At which strain along [001] under uniaxial stress does the volume per atom of WO3 (ReO3 type) come to 13.68 Å³, within 0.04 Å³? Calculations with PBEsol in Quantum ESPRESSO 7.5 answer this. Runs are available only at the following settings: -4.5, -3, -1.5 and 0 %.

At 0 %, the starting point, the result is 13.80 Å³.

Going to -1.5 % is the natural next step, because the value is too high and stretching a crystal usually gives it more volume. The run at -1.5 % gives 13.62 Å³.

No setting meets the tolerance. The target of 13.68 Å³ lies between the results for -1.5 % and 0 %, but neither is close enough. The closest is -1.5 %, with 13.62 Å³. A straight line between the two results reaches 13.68 Å³ at about -1.0 %.